Among 11 crystals of 5 elements, one with a density of 6.03 g/cm³, within 0.20 g/cm³, is sought. Calculations use PBE in VASP, one candidate per run.

Candidates and their mean atomic mass, known beforehand:

```
candidate,structure,mean atomic mass (u)
NaLaMnMoO6,P-1,40.88
MgZnBeCdTe4,P1,90.19
Ga3CuAg5AuSn2,P1,103.87
Al2Ga2TlB5Sb10,P1,83.47
AlGa2InB4P8,C2,35.77
ZrZn6In3N5O5,P1,48.90
Al3GaIn3B3N10,P1,33.38
Mg3Ga2GeSn2P8,P1,48.14
TiTaAlWC4,Ima2,60.96
NaSrYWO6,F-43m,47.94
KBaLaWO6,F-43m,59.52
```

Earlier results for crystals of 5 elements show that those with a higher mean atomic mass mostly have a higher density. This guides the choice of the next candidate.

NaLaMnMoO6 is calculated first and gives 5.58 g/cm³.

To raise the value, NaSrYWO6 (mean atomic mass 47.94 u, so higher) is tried: 5.58 g/cm³.

ZrZn6In3N5O5 follows, chosen for its higher mean atomic mass of 48.90 u. Result: 5.79 g/cm³.

The value is too low. KBaLaWO6, whose mean atomic mass is higher at 59.52 u, gives 6.10 g/cm³.

The result lies within the tolerance, so the search stops at this crystal.